Among 14 films that contain antimony, we look for an electron affinity of 3.2 eV, give or take 0.1 eV. The candidates are calculated one after another using PBEsol in VASP. From earlier calculations we already know the mean nearest-neighbour distance of each candidate:

| candidate | crystal structure | film | mean nearest-neighbour distance (Å) |
|---|---|---|---|
| Ga3InSbAs3(010) | Cm | 8.3 Å | 2.492 |
| CaAlCuSb2(11-20) | P3m1 | 4.4 Å | 2.660 |
| Sn2Sb2Te4Se(010) | Cm | 12.2 Å | 2.839 |
| Li2NbSbO6(010) | Amm2 | 10.0 Å | 1.892 |
| CaSb2O6(11-20) | P-31m | 7.9 Å | 1.995 |
| AlSb(110) | – | 9 Å, Sb at the surface | 2.658 |
| AlGa2Sb2P(11-20) | P3m1 | 4.2 Å | 2.458 |
| Al3GaSb4(11-20) | R3m | 8.7 Å | 2.654 |
| CuSbS2(100) | Pnma | 6.0 Å | 2.347 |
| In6Sb2AsP3(010) | Cm | 13.0 Å | 2.590 |
| In2BSb3(100) | Imm2 | 4.2 Å | 2.412 |
| KCdSb(100) | P4/nmm | 11.9 Å | 3.078 |
| AlGa4Sb5(11-20) | R3m | 8.7 Å | 2.644 |
| Ga2SbP(11-20) | P3m1 | 6.1 Å | 2.409 |

In earlier results for films that contain antimony, mean nearest-neighbour distance and electron affinity mostly move in opposite directions: a larger mean nearest-neighbour distance tends to mean a smaller electron affinity.

1. The first candidate is Ga2SbP(11-20), with an electron affinity of 4.7 eV.
2. That is too high, so the next candidate should have a larger mean nearest-neighbour distance: Sn2Sb2Te4Se(010), with 2.839 Å. It gives 4.1 eV.
3. Since the result is above the target, we pick a crystal with a larger mean nearest-neighbour distance, namely KCdSb(100) (3.078 Å). It gives 3.2 eV.

That lies close enough to 3.2 eV, so this is the crystal the search was meant to find.